Which of 11 crystals of two elements has an elastic constant C11 of 603 GPa, within 10 GPa? The elastic constant C11 is calculated with MACE-MPA-0 in MACE 0.3.16, one candidate at a time.

Earlier calculations provide the volume per atom of each candidate, as listed below.

| candidate | structure | volume per atom (Å³) |
|---|---|---|
| Al5In2 | R-3m | 19.6 |
| Ge9Pb | R3m | 25.0 |
| Al3Ge2 | P4/mbm | 17.9 |
| Ta2Ag | CdI2 type | 17.9 |
| GePb4 | R-3m | 38.1 |
| V7Rh | Im-3m | 13.5 |
| Mg2Hf | cubic Laves | 21.5 |
| NiAs2 | fluorite | 17.1 |
| BAs | zinc blende | 13.9 |
| RbH | rock salt | 26.9 |
| TiC | rock salt | 10.2 |

Among crystals of two elements, previous calculations indicate that a larger volume per atom usually goes with a lower elastic constant C11. This trend informs which candidate to examine next.

The first calculation, for GePb4, yields 37 GPa. Since the value is too low, the next candidate should have a smaller volume per atom. V7Rh, with 13.5 Å³, gives 301 GPa. Too low, then. Moving to a smaller volume per atom leads to TiC (10.2 Å³), for which the calculation returns 605 GPa. That matches the target of 603 GPa, so this crystal is the one being looked for.